Calculations with r2SCAN, performed in the unnamed plane-wave code, are used to locate the pressure at which NaMnPO4 (Pnma) has a change in volume per atom of −7.729 %, within 0.300 %. Calculations are available only at the following settings: 3, 6, 9 and 12 GPa.

An initial run is made at 3 GPa, and it gives −2.940 %. With the extreme setting of the first run giving too high a result, every remaining candidate lay on a single side of it. Of these, 6 GPa was tried next, and the calculation returned −5.468 %. A linear estimate from the two most recent results points to roughly 8.7 GPa. The closest setting that can be used is 9 GPa, and it yields −7.696 %. The result falls within the tolerance, which concludes the search.